Step by step: setting the volume per atom of IrW (Pmma) with the biaxial strain in the (001) plane

At which biaxial strain in the (001) plane does the volume per atom of IrW (Pmma) reach 14.7 Å³? We allow a tolerance of 0.1 Å³ and find the answer with r2SCAN calculations in the unnamed plane-wave code. Only the following settings are open to us for calculations: -0.75, 0, +0.75 and +1.5 %. Any answer must come from one of these.

We begin at 0 %. This first run gives 14.9 Å³. At this point the result is too high. Here a basic fact helps us: stretching a crystal usually gives it more volume. Following it, we choose -0.75 % for the next run and obtain 14.7 Å³. This is within the tolerance, so we stop. In total the search needed two runs.